We look for the pressure at which Sr2HfSnO6 (C2/m) has a mean nearest-neighbour distance of 2.151 Å. A deviation of up to 0.001 Å is accepted. The calculations use PBE in VASP. We can run calculations at the following settings only: 0, 1.5, 3 and 4.5 GPa.

We begin with a run at 0 GPa. This gives 2.171 Å. The last value was too high. It is known that pressure usually brings the atoms closer together. We therefore try 1.5 GPa. With this setting the result is 2.164 Å.

A straight line through the two latest runs suggests about 4.3 GPa. The run is made at 4.5 GPa, the closest available setting. It gives 2.151 Å. That meets the target of 2.151 Å. No further runs are needed.